Tuning the density of CuAgAuSn (P3m1) by biaxial strain in the (0001) plane

Here the biaxial strain in the (0001) plane is varied until the calculated density of CuAgAuSn (P3m1) lies within 0.020 g/cm³ of 10.724 g/cm³. All runs use PET-OMAD-S in UPET 0.3.1. Runs are possible only at the following settings: -3, -2, -1 and 0 %.

Starting at 0 %, the workflow obtains 10.608 g/cm³.

The value obtained so far is too low. Because stretching a crystal usually lowers its density, the search moves to −1 %, which gives 10.724 g/cm³.

This result lies within the tolerance around the target of 10.724 g/cm³, so the search stops here after two runs.